Calculations with PBE in VASP 6.6.1 are used to find the thickness of a film with (110) faces at which the electron affinity of Si2N2O (Cmc2_1) comes to 3.125 eV, within 0.020 eV. The choice is limited to 4.7, 9.4, 14.2 and 18.9 Å, since these are the only settings at which runs can be made.

The search starts at 14.2 Å, with a result of 3.037 eV.
With the result too low and only one point so far, a second run at 4.7 Å is needed. It yields 3.468 eV.
With the target between the results at 4.7 Å and 14.2 Å, the next setting is 9.4 Å, inside that range. The result is 3.119 eV.
The result lies within the tolerance, and the search stops here.

The following table records each of these runs in sequence, from the first to the last.

| thickness (Å) | electron affinity (eV) |
|---|---|
| 14.2 | 3.037 |
| 4.7 | 3.468 |
| 9.4 | 3.119 |